The question is which pressure gives ScB2 (P6/mmm) a basal-plane Drude plasma energy of 5.90 eV, with a tolerance of 0.01 eV. PBEsol calculations in the unnamed plane-wave code settle it. The available settings are 0, 1.5, 3 and 6 GPa. No other setting can be run.

Starting at 1.5 GPa, the result is 5.82 eV. That lies below the target. To find the direction, a second run is made at 3 GPa, and it gives 5.85 eV.

Drawing a straight line through the last two results puts the target near 5.5 GPa. The run at 6 GPa, the nearest setting, gives 5.89 eV. That result is within the tolerance, and the search stops after three runs.